Target: a strain normal to the plane of -1.1 % ± 0.1 % for Al3In3As2N4 (P3m1), by adjusting the biaxial strain in the (0001) plane. Calculations: PBEsol, VASP. The calculations can be run at -1.5, -0.75, +0.75 and +1.5 % and at no other settings.

Starting at -0.75 %, the result is 0.6 %. So far the result is too high. It is known that a crystal that is stretched in a plane usually gets thinner across it, so +0.75 % is the next setting to try. It gives -0.6 %. From a linear estimate the target lies at about +1.38 %. Running at the nearest setting, +1.5 %, yields -1.1 %. The result lies within the tolerance, and the search ends after three runs.